Identifying a crystal with the target refractive index at 589 nm with excitons among crystals that contain oxygen

Among 10 crystals that contain oxygen, we look for one with a refractive index at 589 nm with excitons of 1.621 within 0.010, calculating candidates one at a time with G0W0+BSE in VASP 6.6.1. Structural relaxation was carried out beforehand with HSE06+D3. For all candidates, the mean atomic mass is known beforehand and listed below.

| candidate | structure | mean atomic mass (u) |
|---|---|---|
| SO2 | Aea2 | 21.35 |
| CO2 | Pbcn | 14.67 |
| CSO | R3m | 20.02 |
| TeCO | R3m | 51.87 |
| SeCO | R3m | 35.66 |
| CO2 | rutile | 14.67 |
| RuC3Br2O3 | C2/m | 38.32 |
| H4CN2O | Pnma | 7.51 |
| H4CN2O | P-42_1m | 7.51 |
| FeC5O5 | C2/c | 17.81 |

Since earlier results for crystals that contain oxygen show that a higher mean atomic mass mostly goes with a higher refractive index at 589 nm with excitons, the choice follows this trend.

We start with TeCO, whose refractive index at 589 nm with excitons comes out as 1.734. Since the result is too high, we turn to a lower mean atomic mass and take RuC3Br2O3 (38.32 u). It gives 1.829. Contrary to the rule of thumb, the result moved away from the target with RuC3Br2O3. Factors other than the mean atomic mass play a role, and we go on. A lower mean atomic mass should lower the result, so CO2 (Pbcn) (14.67 u) is calculated next, giving 1.412. From the last two results, a straight line suggests a mean atomic mass of about 26.52 u. SO2, with 21.35 u, is nearest among the rest and gives 1.516. A higher mean atomic mass should raise the result, so SeCO (35.66 u) is calculated next, giving 1.615. This result is within tolerance of the target, so this is the crystal sought.